Which of 12 crystals that contain germanium has a band gap of 2.74 eV, within 0.08 eV? The band gap is calculated with PBE in ABINIT 10.8.3, one candidate at a time. Candidates and their mean nearest-neighbour distance, known from earlier calculations:

```
candidate	mean nearest-neighbour distance (Å)
Si3Ge5 (P-43m)	2.4358
SiGe2 (I4/mmm)	2.7245
Si5GeSn2 (P3m1)	2.4708
CsGeCl3 (R3m)	2.7048
CaGe2 (CdI2 type)	2.7317
GeSnTe2 (P4/mmm)	3.1115
HfNiGe (half-Heusler)	2.5420
HfTiGe2O8 (I-4m2)	1.8129
SiGe3O8 (Immm)	1.8417
CaGaGeH (P3m1)	2.1037
SiGe (R-3m)	2.3929
GeSnSeS (P4/mmm)	2.8682
```

Guide for crystals that contain germanium, from earlier results: a larger mean nearest-neighbour distance mostly comes with a smaller band gap.

1. Calculated first, Si3Ge5 has a band gap of 0.26 eV.
2. The result falls short, so the search moves to a smaller mean nearest-neighbour distance: HfTiGe2O8 (1.8129 Å) yields 2.79 eV.

This is the crystal the search was for, and no further candidate is checked.